Screening films that contain silver by their ionisation energy

This section shows how to search a set of 10 films that contain silver for an ionisation energy of 5.524 eV, within 0.040 eV. The ionisation energy of each candidate is calculated in turn with HSE06 in the unnamed code. For each candidate, the band gap is known from earlier calculations and is shown below.

<table>
<tr><th>candidate</th><th>crystal structure</th><th>film</th><th>band gap (eV)</th></tr>
<tr><td>ZnGaAgSe3(010)</td><td>Cm</td><td>6.0 Å</td><td>2.48</td></tr>
<tr><td>Ag2SeO4(001)</td><td>Fddd</td><td>9.4 Å</td><td>2.66</td></tr>
<tr><td>BaAgSeF(100)</td><td>P4/nmm</td><td>6.5 Å</td><td>1.81</td></tr>
<tr><td>In2CuAgTe2Se2(100)</td><td>C2</td><td>12.2 Å</td><td>1.33</td></tr>
<tr><td>AgSbS(100)</td><td>Pnma</td><td>6.2 Å</td><td>0.98</td></tr>
<tr><td>AlAgO2(10-10)</td><td>P6_3/mmc</td><td>5.0 Å</td><td>2.49</td></tr>
<tr><td>InCdAgSe3(010)</td><td>Cm</td><td>6.4 Å</td><td>1.96</td></tr>
<tr><td>Ag2GeTeS2(010)</td><td>Imm2</td><td>11.9 Å</td><td>1.11</td></tr>
<tr><td>Ag3PSe4(100)</td><td>Pmn2_1</td><td>11.8 Å</td><td>2.12</td></tr>
<tr><td>Ag2SnTe2Se(010)</td><td>Cmc2_1</td><td>6.7 Å</td><td>1.66</td></tr>
</table>

Earlier results for films that contain silver show that those with a larger band gap mostly have a higher ionisation energy. We use this trend to guide our choice.

1. We begin with Ag2SnTe2Se(010). Its ionisation energy comes out as 5.795 eV.
2. Because this is too high, the next run is for In2CuAgTe2Se2(100), a crystal with a smaller band gap (1.33 eV). It yields 5.489 eV.

Since the value lies within the tolerance, this is the crystal we set out to find. In total the search required two runs.